Calculations with PET-OMAD-S, carried out in UPET 0.3.1 for one candidate after another, are used to find which of 12 crystals of space group P-3m1 has a Debye temperature of 245.1 K within 20.0 K. As a starting point, the mean nearest-neighbour distance of each candidate is taken from earlier calculations and shown in the table.

| candidate | mean nearest-neighbour distance (Å) |
|---|---|
| InAu2Sn | 2.7979 |
| K2W3O9 | 2.0486 |
| Ti3Mo3P4C2 | 2.3394 |
| CrW2O9 | 1.8432 |
| Ti3CN2 | 2.1031 |
| Sc3Au2Pt | 2.8354 |
| YGa5N6 | 2.1564 |
| TiAl | 2.7861 |
| ScGaInN3 | 2.2082 |
| HfTa5C6 | 2.2259 |
| Y3In2Ag | 3.1399 |
| ZrCu2Sb2 | 2.5847 |

Earlier results for crystals of space group P-3m1 show that those with a larger mean nearest-neighbour distance mostly have a lower Debye temperature. This trend guides the choice of candidates.

We begin with Y3In2Ag, which gives 164.0 K. This is too low, so a crystal with a smaller mean nearest-neighbour distance comes next: Sc3Au2Pt, with 2.8354 Å. It gives 249.4 K. This crystal is the one sought, and the search ends after two runs.